Target for AlGa3In4PN7 (Pm): a mean nearest-neighbour distance of 2.0536 Å, within 0.0020 Å. I vary the biaxial strain in the (001) plane and calculate each setting with PBE in VASP. The settings available to me are 0, +1.5, +3 and +4.5 %, and no others.

I start at +4.5 %, which gives 2.0784 Å. Stretching a crystal usually moves its atoms apart. With the current value too high, that points me to +1.5 %, and the run there gives 2.0549 Å. The result matches the target of 2.0536 Å closely enough, so I end the search.